## Dependence of the density of Ti3MoCN (Imm2) on strain along [010] under uniaxial stress

A target density of 5.711 g/cm³ for Ti3MoCN (Imm2), within 0.010 g/cm³, is approached by varying the strain along [010] under uniaxial stress, with each run computed using r2SCAN in VASP. The accessible settings were limited to -3, -1.5, 0, +1.5 and +3 %, and no intermediate values were considered.

An initial run at -1.5 % yields 5.766 g/cm³.

The value obtained so far was too high. Since stretching a crystal usually lowers its density, the search was moved to 0 %, where 5.716 g/cm³ was obtained.

The tolerance is therefore satisfied, and the search was completed after two runs.